One candidate at a time, the volume per atom of 16 crystals that contain molybdenum is calculated with MACE-MPA-0 in MACE 0.3.16 until one lies within 0.40 Å³ of 13.56 Å³. Already known for all candidates, the mean atomic mass is listed below.

| candidate | structure | mean atomic mass (u) |
|---|---|---|
| ZrMoN2 | P6_3/mmc | 53.8 |
| NbWMo | Fmm2 | 124.2 |
| CoMoSi4 | Cmmm | 44.5 |
| Co3Ni3WMo | P-6m2 | 79.1 |
| TiMoSi4 | F222 | 42.7 |
| Nb3Mo | Fm-3m | 93.7 |
| ZrVMoN3 | I4mm | 46.7 |
| RuMoCN | P-6m2 | 55.8 |
| MoSn2 | P6_422 | 111.1 |
| FeMo4Se8 | F-43m | 82.4 |
| MoSiGe | Cmcm | 65.6 |
| Ta3MoSi4Ge4 | I4mm | 86.8 |
| TiAl6Mo | P4/mmm | 38.2 |
| CrNi6Mo | P2_1/m | 62.5 |
| CoRu2Mo | P4/mmm | 89.3 |
| NiMoSi | half-Heusler | 60.9 |

Guiding the choice is a trend seen in earlier results for crystals that contain molybdenum, where a higher mean atomic mass mostly goes with a larger volume per atom.

First in line is NbWMo, whose volume per atom is 16.61 Å³. With the result too high, Nb3Mo is chosen for its lower mean atomic mass of 93.7 u. It yields 17.53 Å³. Contrary to expectation, the value for Nb3Mo is further from the target, showing that the mean atomic mass is not the only factor. The search continues from here. With the result too high, CrNi6Mo is chosen for its lower mean atomic mass of 62.5 u. It yields 11.58 Å³. According to a straight line through the last two points, a mean atomic mass of about 72.9 u should meet the target. The closest remaining choice, Co3Ni3WMo at 79.1 u, gives 11.73 Å³. The value lies below the target, so the search turns to a higher mean atomic mass and takes CoRu2Mo, at 89.3 u. This gives 13.48 Å³. This crystal is the one the search was looking for, found after five runs.